The task is to find the biaxial strain in the (10-10) plane at which the minimum direct gap of MgZn5O6 (P31m) reaches 3.48 eV, within 0.02 eV. Each run is a PBE0@PBE calculation in GPAW. The crystal structures were relaxed beforehand with a different method, PBE. The set of permitted settings is limited to -1, 0, +1 and +2 %.

At 0 %, the first run yields 3.61 eV.

This is too high, and one run does not show which way to go. A second run at +2 % gives 3.45 eV.

Since the runs at 0 % and +2 % bracket the target, the next run is placed at +1 %. The result is 3.53 eV.

Between +1 % and +2 % the result passes the target of 3.48 eV, but both values stay outside the tolerance and no further setting is available. The best result is 3.45 eV, at +2 %. A straight line through the two results reaches the target at about +1.6 %.